vdW-DF-C09 calculations in SIESTA 5.4.2 are used to identify, among 12 films that contain aluminium, a crystal whose electron affinity equals 1.948 eV within 0.100 eV. One candidate is calculated at a time. Prior to these calculations, all structures were relaxed with PBEsol. Values of the band gap from earlier calculations are given below for all candidates.

\begin{tabular}{lrrr}
\hline
candidate & crystal structure & film & band gap (eV) \\
\hline
AlInCu2O4(010) & C2/m & 6.1 Å & 0.53 \\
ScAlO3(11-20) & R3c & 7.6 Å & 3.71 \\
Sc4AlN5(100) & I4/m & 13.9 Å & 0.42 \\
AlB3PN3(010) & Cm & 7.0 Å & 0.84 \\
Al2Ga2P3Cl3(100) & C2 & 20.5 Å & 1.24 \\
Li4TaAlO6(010) & Amm2 & 10.3 Å & 3.20 \\
Al2O3(0001) & R-3c & 6.5 Å & 5.20 \\
Li3Al2GaO6(010) & C2/m & 8.5 Å & 3.41 \\
AlGa5N6(10-10) & P31m & 9.5 Å & 2.11 \\
AlGa3AsP3(11-20) & R3m & 9.7 Å & 0.85 \\
Al3Ga2AsP4(11-20) & R3m & 5.8 Å & 0.35 \\
ScAlN2(11-20) & P3m1 & 5.0 Å & 1.78 \\
\hline
\end{tabular}

In previous results for films that contain aluminium, the band gap and the electron affinity tend to move in opposite directions, so a larger band gap is taken to indicate a smaller electron affinity when candidates are selected.

A value of 3.076 eV is obtained for Sc4AlN5(100), the first candidate. Since this result is too high, a crystal with a larger band gap is selected next: ScAlN2(11-20), with 1.78 eV, which gives 2.461 eV. Linear estimation based on the last two results indicates a band gap of roughly 2.91 eV. The candidate nearest to this, Li4TaAlO6(010) at 3.20 eV, results in 1.985 eV. The target of 1.948 eV is thus met by this crystal, and no further candidates were examined.